## Which biaxial strain in the (0001) plane gives TiAl (WC type) the right density

So, for TiAl (WC type): which biaxial strain in the (0001) plane brings its density to 3.779 g/cm³, to within 0.008 g/cm³? We'll work it out with PBE, using ABINIT. We can only run it at -3, -2, -1 and 0 %, so those are the settings to pick from.

We start at -3 % and get 3.892 g/cm³. So far the result is too high. The physics helps here: stretching a crystal usually lowers its density. Following that, we pick -1 %, which comes out at 3.775 g/cm³.

This is close enough to 3.779 g/cm³, within the tolerance, so the search is done after two runs. Interpolated between the runs, the setting for exactly 3.779 g/cm³ would be around -1.07 %.